We want to find, among 16 crystals of three elements, one whose elastic constant C33 is 237.0 GPa to within 20.0 GPa. Each candidate is calculated in turn with PET-MAD-S 1.6 in UPET. We begin from the volume per atom of each candidate, known from earlier calculations and shown in the table below.

| candidate | structure | volume per atom (Å³) |
|---|---|---|
| Y5Al2N7 | R-3m | 12.846 |
| GaBiN2 | P4/mmm | 13.584 |
| Y2MgSb2 | P4/mbm | 26.875 |
| MgHg4S5 | I-4 | 25.436 |
| ScHfN2 | R-3m | 11.496 |
| Si4GeSn5 | R3m | 27.481 |
| Si7SnC8 | P3m1 | 11.061 |
| Mg2PBr | P3m1 | 22.866 |
| HfMoSi | P3m1 | 17.725 |
| CuAu2Sn3 | P-3m1 | 21.476 |
| Rb5CuSe3 | P-62m | 40.065 |
| Sc4GaN5 | R-3m | 10.866 |
| TiAl2Cu | P3m1 | 15.063 |
| LiHfGe | I4/mmm | 17.246 |
| TaNbN | P4/nmm | 13.035 |
| CuBiCl4 | R-3m | 23.992 |

Earlier results for crystals of three elements show that those with a larger volume per atom mostly have a lower elastic constant C33. This guides the choice of the next candidate.

A first calculation for Si7SnC8 yields an elastic constant C33 of 484.8 GPa. The result is too high. Following the rule of thumb, we pick CuBiCl4, which has a larger volume per atom of 23.992 Å³, and obtain 33.0 GPa. Following a straight line through the previous two results leads to a volume per atom of about 18.153 Å³, so the next candidate is HfMoSi, at 17.725 Å³. It gives 247.8 GPa. It matches the target of 237.0 GPa, and the search stops with this crystal.